Finding the share of Si replaced by Sn that gives Si (diamond) a chosen Young's modulus

At which share of Si replaced by Sn does the Young's modulus of Si (diamond) come to 99.7 GPa, within 4.0 GPa? This is answered with calculations using PBE in VASP. At settings other than 0, 37.5, 50, 75 and 100 %, no runs could be done.

The first run, at 0 %, gives 152.3 GPa. With the first run at the limit of the range and its value too high, only the settings on the far side were left to try. 37.5 % came next and gave 101.3 GPa. The result lies close enough to 99.7 GPa to count as a match, and the search stopped here.